Which share of Te replaced by Se gives Bi2Te3 (R-3m) a density of 7.86 g/cm³, within 0.01 g/cm³? We answer this with PET-OMat-S+D3(BJ) calculations in UPET. We restrict the search to 0, 33.3, 66.7, 83.3 and 100 %, since these are the only settings at which a run is possible.

A first calculation at 33.3 % gives 7.78 g/cm³. That is too low, and one run does not show which way to go, so we try 66.7 %. It gives 7.76 g/cm³. This step takes us further from the target, so we try 0 % on the opposite side. It gives 7.86 g/cm³. We are now within the tolerance, so no further run is needed. The search takes three runs in total.